I searched 13 crystals that contain niobium for a density of states near the Fermi level of 0.977 states/eV per atom within 0.020 states/eV per atom. The density of states near the Fermi level of each candidate was computed individually with PW91 in Elk. Before these calculations, I relaxed the crystal structures with PBEsol. The following table gives the known mean atomic mass for every candidate.

```
candidate         mean atomic mass (u)
NbIr (Pmma)                     142.56
Nb2C (CdI2 type)                 65.94
NbN (rock salt)                  53.46
NbW (CsCl type)                 138.37
NbAgP2 (R-3m)                    65.68
NbMo (R-3m)                      94.43
TaNb (R-3m)                     136.93
NbW (R-3m)                      138.37
NbCo (CsCl type)                 75.92
NbB (Cmcm)                       51.86
NbAuP2 (R-3m)                    87.96
NbAl (WC type)                   59.94
NbVN2 (P4/mmm)                   42.97
```

For crystals that contain niobium, earlier results indicate that the density of states near the Fermi level is mostly higher where the mean atomic mass is higher. I chose the candidates accordingly.

I began with NbN, which gave 0.481 states/eV per atom. This is too low, so I turned to a crystal with a higher mean atomic mass: NbMo, whose mean atomic mass is 94.43 u. It gave 0.886 states/eV per atom. With the result too low, a higher mean atomic mass was called for, and NbW (CsCl type) (138.37 u) came next, giving 0.570 states/eV per atom. Against expectation, NbW (CsCl type) moved the value away from the target, and the mean atomic mass is therefore not the whole story. As the result was below the target, the next candidate needed a higher mean atomic mass. NbIr, with 142.56 u, gave 0.966 states/eV per atom. With this result inside the tolerance, this crystal is the one sought, found after four runs.